Let us find, among 12 crystals that contain zinc, one whose effective electron mass is 0.61 mₑ within 0.02 mₑ. We calculate the candidates one by one with PBEsol in Quantum ESPRESSO.

From earlier calculations we already know the band gap of every candidate:

| candidate | structure | band gap (eV) |
|---|---|---|
| MgZn3CdTe5 | R3m | 0.943 |
| VZn2AsO7 | C2/m | 2.493 |
| Ca3ZnO4 | Pmm2 | 1.835 |
| LiZnP | half-Heusler | 1.144 |
| Zn5Te2Se3 | Imm2 | 0.765 |
| ZnCd2Hg2S5 | Imm2 | 0.365 |
| MgZnAl4O8 | F-43m | 4.433 |
| K4ZnAsP | R3m | 0.891 |
| MgZn4O5 | I-4 | 1.135 |
| ZrZn2Cu4GeS8 | Amm2 | 0.504 |
| HfZnN2 | R-3m | 1.600 |
| HfZnGeSnO6 | R3 | 1.916 |

This trend holds for crystals that contain zinc in earlier results: a larger band gap mostly comes with a larger effective electron mass. It helps us decide which candidate to try.

First up is K4ZnAsP, with a result of 0.25 mₑ. This is too low, so a crystal with a larger band gap is chosen next: HfZnN2, with a band gap of 1.600 eV. It gives 0.57 mₑ. From the last two results, a straight line points to a band gap of about 1.689 eV. Among those left, Ca3ZnO4 is closest with 1.835 eV. The calculation gives 0.37 mₑ. The result for Ca3ZnO4 moved away from the target, against the rule of thumb. So the band gap is not all that counts here. Being below the target, the result points to a larger band gap. For HfZnGeSnO6 (band gap 1.916 eV), the calculation gave 0.60 mₑ. This crystal meets the target, and we have found it after four runs.